**Which of the crystals that contain tungsten has the density of states near the Fermi level we want**

We search 9 crystals that contain tungsten for a density of states near the Fermi level of 0.474 states/eV per atom, within 0.010 states/eV per atom, calculating one candidate at a time with LDA in GPAW. The structures we start from come out of an earlier relaxation with r2SCAN+rVV10, not with the method used here.

The mean atomic mass is known for each crystal, and we list it below:

```json
[
  {"candidate": "HfWSe2S2", "structure": "P3m1", "mean atomic mass (u)": 97.40},
  {"candidate": "PtWTe4", "structure": "P2/m", "mean atomic mass (u)": 148.22},
  {"candidate": "ZrWSe2S2", "structure": "P3m1", "mean atomic mass (u)": 82.85},
  {"candidate": "TaWTeS3", "structure": "P3m1", "mean atomic mass (u)": 98.09},
  {"candidate": "TiWSe2S2", "structure": "P3m1", "mean atomic mass (u)": 75.63},
  {"candidate": "NbWTe4", "structure": "Cm", "mean atomic mass (u)": 131.19},
  {"candidate": "NbWTe2S2", "structure": "P-6m2", "mean atomic mass (u)": 99.34},
  {"candidate": "NbWSe4", "structure": "Cm", "mean atomic mass (u)": 98.77},
  {"candidate": "NbWS4", "structure": "Cm", "mean atomic mass (u)": 67.50}
]
```

If we look at earlier results for crystals that contain tungsten, a higher mean atomic mass mostly comes with a higher density of states near the Fermi level. We choose the next candidate with that in mind.

We begin with NbWTe4 and get 0.546 states/eV per atom.

Too high. We move to a lower mean atomic mass and take NbWTe2S2, whose mean atomic mass is 99.34 u. It gives 0.763 states/eV per atom.

That goes against the rule of thumb: NbWTe2S2 takes us away from the target. Clearly mean atomic mass isn't the whole story, so we continue. Since we're above the target, we try NbWS4, with its lower mean atomic mass of 67.50 u. It gives 0.468 states/eV per atom.

So this is the crystal we are looking for, and we stop after three runs.